Selecting one of the single layers that contain nitrogen by ionisation energy

Among 12 single layers that contain nitrogen, I searched for one with an ionisation energy within 0.1 eV of 4.7 eV, calculating the candidates one at a time with LDA in CP2K 2026.2.

I start from the band gaps obtained in earlier calculations, which the table below gives for each candidate.

```
candidate	band gap (eV)
Ga3As2N	0.2
ZrNCl	1.9
AlBN2	4.1
Ga3P2N	1.1
BiSbN2F2	1.7
B4P3N	1.5
AlB3N4	4.5
FeTe2C2N2	0.9
B2SbN	0.2
AlN	3.4
B2PN	1.8
Al3BN4	3.4
```

For single layers that contain nitrogen, earlier results indicate that a larger band gap mostly goes with a higher ionisation energy, and I chose the candidates with this in mind.

The first candidate is B4P3N, and its ionisation energy comes out as 5.6 eV. Too high, so I looked for a smaller band gap and took Ga3As2N (0.2 eV). The result is 4.8 eV. This crystal is the one I was looking for.